**Finding the strain along [100] under uniaxial stress that gives TiVO4 (I4_1md) the wanted maximum atomic spin moment**

Using VASP with r2SCAN, I searched for the strain along [100] under uniaxial stress at which the maximum atomic spin moment of TiVO4 (I4_1md) comes to 1.040 μB, within 0.006 μB. The settings we could run are -1, 0, +1 and +2 %. Nothing in between was computed.

Starting point 0 %, result 1.055 μB. Above target. To see which way to go, the next run is at +2 %, with 1.173 μB. The result got worse, so the next run is on the other side, at -1 %, with 1.040 μB. Close enough to the target of 1.040 μB. Done after three runs.